**SeC2S2N2 (Pnma): reaching a target lattice parameter a by varying the pressure**

The lattice parameter a of SeC2S2N2 (Pnma) depends on the pressure. We look for the pressure that gives 9.43 Å, within 0.01 Å. For this we run r2SCAN+D3(BJ) calculations in VASP. Settings in between cannot be run. The allowed settings are 0, 0.5, 1 and 1.5 GPa.

The first run is at 0 GPa. It gives 9.62 Å. Our value is too high. It is known that pressure usually shortens the lattice parameters. This points to 0.5 GPa as the next setting. With 0.5 GPa, the value is 9.55 Å.

Draw a straight line through the last two results. It meets the target near 1.36 GPa. The closest setting we can use is 1.5 GPa, which gives 9.43 Å. The value lies within the tolerance. We stop after three runs.